Among 10 crystals of two elements, we look for a density of states near the Fermi level of 0.15 states/eV per atom, allowing 0.01 states/eV per atom. Candidates are calculated one after another with r2SCAN in the unnamed code. We used structures previously relaxed at the rVV10 level.

The mean atomic mass is already known for each candidate and is listed below.

```
candidate,mean atomic mass (u)
Ge2Pb3 (R-3m),153
FeI2 (CdI2 type),103
In3Ge2 (R-3m),98
SiC (P-6m2),20
Ge2C3 (R3m),36
Bi3As (Cm),175
PtSe2 (CdI2 type),118
GeTe (zinc blende),100
Sn2C3 (R3m),55
Sn2C3 (R-3m),55
```

For crystals of two elements, earlier results suggest that the density of states near the Fermi level is mostly higher where the mean atomic mass is higher, and the search follows this trend.

1. The first result, for SiC, is 0.08 states/eV per atom.
2. The value is too low, and Ge2C3, having a higher mean atomic mass of 36 u, is therefore examined. It gives 0.15 states/eV per atom.

This is the crystal we were after, which completes the search.